For ScTe (NiAs type), which strain along [0001] under uniaxial stress gives a volume per atom of 25.692 Å³, within 0.004 Å³? Each run is an r2SCAN calculation in the unnamed code. Only the following settings are available: -2.4, -1.2, 0, +1.2 and +2.4 %.

Start at -2.4 %. Result: 25.668 Å³. Because stretching a crystal usually gives it more volume and the current value is too low, the next setting to try is -1.2 %. This yields 25.694 Å³. The tolerance is met. The search stops here.